The question addressed was at what strain along [0001] under uniaxial stress the minimum direct gap of Zn2TeSe (P3m1) would be 0.44 eV, with a tolerance of 0.01 eV. It was answered by a series of PBE calculations in GPAW. No settings other than 0, +1, +2 and +3 % could be used for the runs.

The first run, at 0 %, gave 0.48 eV. Because the opening run sat at an extreme of the range and its result exceeded the target, the search continued from the one side left open. Setting +1 % was tried next and yielded 0.44 eV. The value was within the tolerance, so the search concluded after two runs.